We look for the pressure that gives ZnBeS2 (P-4m2) a minimum direct gap of 3.584 eV, within 0.005 eV, using SCAN calculations in VASP. Runs can only be set up at the following settings: 0, 1.5, 3 and 6 GPa.

Starting at 0 GPa, the result is 3.627 eV. Since the starting setting was an extreme one and its result came out too high, the search can only move in one direction. Trying 1.5 GPa gives 3.606 eV. Drawing a straight line through the last two results gives an estimate of about 3.1 GPa. We run at 3 GPa, the nearest available setting, and get 3.582 eV. That is close enough to 3.584 eV to lie within the tolerance, so the search stops after three runs.

The table below lists every run described above, in the order in which they were made.

| pressure (GPa) | minimum direct gap (eV) |
|---|---|
| 0 | 3.627 |
| 1.5 | 3.606 |
| 3 | 3.582 |